## Lattice parameter b of Co2NiRuSi8 (Cm) as a function of pressure

We determine, with PBEsol in GPAW 26.7.0, the pressure at which Co2NiRuSi8 (Cm) attains a lattice parameter b of 3.762 Å to within 0.004 Å. The accessible settings are restricted to 0, 4, 8 and 12 GPa.

We begin at 0 GPa and obtain 3.788 Å. Because pressure usually shortens the lattice parameters, a value that is too high points to 4 GPa. It gives 3.761 Å. This is within tolerance, and the search ends.